For 11 crystals of space group Immm, the task is to find one whose band gap equals 3.671 eV within 0.200 eV, by calculating the band gap of single candidates in VASP with SCAN. The following values of mean nearest-neighbour distance were taken from earlier calculations on the candidates.

| candidate | mean nearest-neighbour distance (Å) |
|---|---|
| K2PdO2 | 2.27 |
| Nb2PtSi2 | 2.48 |
| LiGe | 2.45 |
| Si3SnO8 | 1.80 |
| K2MgO2 | 2.26 |
| LiC | 1.72 |
| LiSi | 2.38 |
| Ba2CuO3 | 2.19 |
| Nb3WO8 | 1.99 |
| SiGeSn2O8 | 1.86 |
| SiSn3O8 | 1.90 |

Among crystals of space group Immm, a larger mean nearest-neighbour distance has mostly been found together with a smaller band gap in earlier results, and the search is guided accordingly.

LiGe was calculated first and yielded 0.000 eV. To bring the value up, the next pick had a smaller mean nearest-neighbour distance. It was SiGeSn2O8, whose mean nearest-neighbour distance was 1.86 Å, and the result was 2.189 eV. Being below the target, the result points to a smaller mean nearest-neighbour distance. For LiC (mean nearest-neighbour distance 1.72 Å), the calculation gave 3.755 eV. The value falls within the tolerance, so the search was stopped at this crystal.